### Screening of crystals that contain zinc for a given formation energy

Which of 12 crystals that contain zinc has a formation energy of -0.88 eV/atom, within 0.05 eV/atom? Formation energy is calculated for one candidate at a time with PBE in ABINIT.

The table lists the volume per atom of every candidate, taken from earlier calculations.

```
candidate  structure  volume per atom (Å³)
ZnIn2Se4       I-42m                28.448
Zn2CdTeS2       P3m1                25.219
MgZn2CdO4       Amm2                13.924
HgZnTe2        P-4m2                33.093
ZnHgTeSe         R3m                30.062
MgZnO2         P-4m2                12.224
ZnIn2Se4         I-4                28.388
ZnBeS2         P-4m2                17.175
BaZn2B2       I4/mmm                17.328
TiZnIr2      Heusler                14.371
MgZn2TeS2       P3m1                24.218
ZnBeSe2        I-42d                20.210
```

Among crystals that contain zinc, a larger volume per atom has mostly gone with a higher formation energy in earlier results, and the search uses this.

1. Zn2CdTeS2 is calculated first. Result: -0.59 eV/atom.
2. The value is too high. ZnBeSe2, whose volume per atom is smaller at 20.210 Å³, is calculated next and gives -0.75 eV/atom.
3. Linear estimate from the last two results: volume per atom ≈ 16.140 Å³. Nearest remaining candidate: ZnBeS2 (17.175 Å³), result -0.91 eV/atom.

This crystal is the one that was looked for.